### Finding the biaxial strain in the plane normal to [001] that gives Ti (hcp) the wanted volume per atom

This search concerns Ti (hcp). We want the biaxial strain in the plane normal to [001] at which its volume per atom is 17.23 Å³, within 0.04 Å³. All runs use PBEsol in the unnamed code. Only the settings -2.5, -2, -0.5, 0, +1, +2, +2.5 and +3 % can be used for the runs.

The search starts at 0 %, with a result of 16.74 Å³.
The value so far is too low. Since stretching a crystal usually gives it more volume, we move to +2 %. It gives 17.14 Å³.
A straight line through the last two points crosses the target near +2.45 %. The closest setting we can run is +2.5 %. It gives 17.23 Å³.
That meets the target of 17.23 Å³. No more runs are needed.